**What strain along [110] under uniaxial stress gives ZrHfN2F2 (P-4m2) the maximum zone-centre phonon frequency without LO shift we want?**

We want the strain along [110] under uniaxial stress at which ZrHfN2F2 (P-4m2) has a maximum zone-centre phonon frequency without LO shift of 654.3 cm⁻¹, to within 0.4 cm⁻¹, and we find it with PBEsol calculations in Quantum ESPRESSO 7.5. Results can be obtained for 0, +1, +2 and +3 % and nothing in between.

The first run, at 0 %, gives 657.1 cm⁻¹.

The opening run sat at one end of the range of settings, and its value was too high. With only one direction left to explore, we move to +1 %, which produces 654.5 cm⁻¹.

With this result inside the tolerance, the search is complete after two runs.